Goal: find the share of Ge replaced by C at which SiGe (zinc blende) has a volume per atom of 21.4 Å³ within 0.6 Å³, using PET-MAD-S 1.6 calculations in UPET 0.3.1. Sampling is restricted to 0, 25, 50, 75 and 100 %, with nothing in between.

Starting at 75 % yields 12.5 Å³. With the value below target and no direction yet known, a run at 100 % follows and yields 10.3 Å³. On the other side, at 50 %, the value is 15.0 Å³, after the last step went the wrong way. Moving further in the same direction, a run at 0 % yields 21.4 Å³. The target of 21.4 Å³ is met within the tolerance, and the search is complete after four runs.